## The formation energy of Ti3Co3SiGe2 (P-6) as a function of share of Ti replaced by Hf, with a search for a target value

The question is which share of Ti replaced by Hf brings the formation energy of Ti3Co3SiGe2 (P-6) to -0.6733 eV/atom within 0.0020 eV/atom. I calculate this with MACE-MPA-0 in MACE 0.3.16. Runs were possible only at 0, 33.3, 66.7 and 100 %, so the answer is limited to these settings.

My first run is at 100 % and yields -0.6955 eV/atom.

The first run uses the setting at one end of the range and gives a value that is too low. Only settings on one side remain, so 66.7 % comes next. It gives -0.6836 eV/atom.

Drawing a straight line through the last two results, I expect the target at about 38 %. At 33.3 %, the nearest setting, I get -0.6720 eV/atom.

This falls within the tolerance, so I ended the search.